Among 10 crystals of space group R3 that contain oxygen, one with a maximum zone-centre phonon frequency without LO shift of 724.56 cm⁻¹, within 3.00 cm⁻¹, is to be found. Candidates are calculated one by one with r2SCAN in the unnamed code.

Earlier calculations give the bulk modulus of each candidate, listed in the table below.

```
candidate	bulk modulus (GPa)
ScAlGa2O6	219
Mg2SiSnO6	176
MgZnSi2O6	211
LuScAlBiO6	164
MgSc2HfO6	175
Al3InO6	225
Lu2MgHfO6	152
LuSc2AlO6	195
MgZnGe2O6	189
MgZnSn2O6	164
```

Among crystals of space group R3 that contain oxygen, a higher bulk modulus mostly goes with a higher maximum zone-centre phonon frequency without LO shift, according to earlier results. This helps us choose the next candidate.

1. Our first choice is Mg2SiSnO6, which gives 714.27 cm⁻¹.
2. The value falls short, which points to a crystal with a higher bulk modulus. For MgZnGe2O6 (bulk modulus 189 GPa) the calculation yields 710.08 cm⁻¹.
3. Contrary to the rule of thumb, MgZnGe2O6 takes us further from the target. Other factors besides the bulk modulus must play a role, and we carry on. We are below the target, so we move to LuSc2AlO6, with a higher bulk modulus of 195 GPa. Its result is 661.81 cm⁻¹.
4. The result for LuSc2AlO6 moved away from the target, against the rule of thumb. So the bulk modulus is not all that counts, and we continue. Since the value is too low, we look for a higher bulk modulus. ScAlGa2O6, at 219 GPa, gives 700.12 cm⁻¹.
5. The result is below the target. The next candidate should have a higher bulk modulus, so we take Al3InO6 (225 GPa) and obtain 726.42 cm⁻¹.

Since this crystal meets the target, the search is finished after five runs.